Calculations with r2SCAN, carried out in VASP 6.6.1, are used to find the share of Ni replaced by Pd that brings the volume per atom of LaNi5 (P6/mmm) to 18.5 Å³, within 0.2 Å³. The data cover the settings 0, 20, 60, 80 and 100 % and no others.

A first calculation at 60 % returns 16.8 Å³. Too low, and with only one point the trend is unknown. A run at 80 % gives 17.6 Å³. A further step in the same direction, to 100 %, returns 18.5 Å³. That result meets the target of 18.5 Å³ within the tolerance, so no further runs are needed.

All runs are collected in the following table, in the order carried out.

<table>
<tr><th>share replaced (%)</th><th>volume per atom (Å³)</th></tr>
<tr><td>60</td><td>16.8</td></tr>
<tr><td>80</td><td>17.6</td></tr>
<tr><td>100</td><td>18.5</td></tr>
</table>